### Tuning the band gap of CdZnS2 (P-4m2) by share of S replaced by Se

The question here is which share of S replaced by Se gives CdZnS2 (P-4m2) a band gap of 1.11 eV, within 0.03 eV. We calculate the band gap with PBE, using VASP 6.6.1. The calculations are possible at 0, 25, 50, 75 and 100 % and at no other setting.

We start at 100 % and obtain 0.69 eV. I start at one end of the range, and the result falls short. This leaves settings on one side only. With 75 %, the value becomes 0.80 eV. A straight line through the last two runs reaches the target at about 5 %. The nearest available setting is 0 %, which gives 1.36 eV. A linear estimate from the last two points puts the target at about 33 %. The closest setting available is 25 %, and it yields 1.13 eV. This meets the target of 1.11 eV within the tolerance, and the search finishes after four runs.